**Setting biaxial strain in the (110) plane to reach a chosen Fermi velocity in TiAg (P4/nmm)**

The aim is to find the biaxial strain in the (110) plane at which TiAg (P4/nmm) attains a Fermi velocity of 3.531 ×10⁵ m/s (tolerance 0.030 ×10⁵ m/s). Calculations with PBE in FLEUR are used to answer this. All calculations start from geometries previously relaxed with r2SCAN. Only the settings -0.8, 0, +0.8 and +1.6 % are accessible to the calculations.

A first calculation is made at 0 %, with the result 3.860 ×10⁵ m/s.

Being too high, the result calls for a second run to establish the direction. At +0.8 %, the value is 3.543 ×10⁵ m/s.

The value is sufficiently close to the target of 3.531 ×10⁵ m/s, and the search is complete after two runs.